Which pressure gives Ge (Ia-3) the wanted change in volume per atom

Question: which pressure brings the change in volume per atom of Ge (Ia-3) to −5.3 %, within 0.2 %? Method: PBEsol in VASP 6.6.1. Calculations can be run at 1, 2, 3 and 4 GPa and at no other settings.

Starting at 2 GPa gives a value of −2.9 %.

The value lies above the target. A second point is needed. At 1 GPa, the result is −1.5 %.

A linear estimate from the last two runs puts the target near 3.7 GPa. The run is made at 4 GPa, the closest available setting. The result is −5.3 %.

This is within the tolerance of the target. The search ends.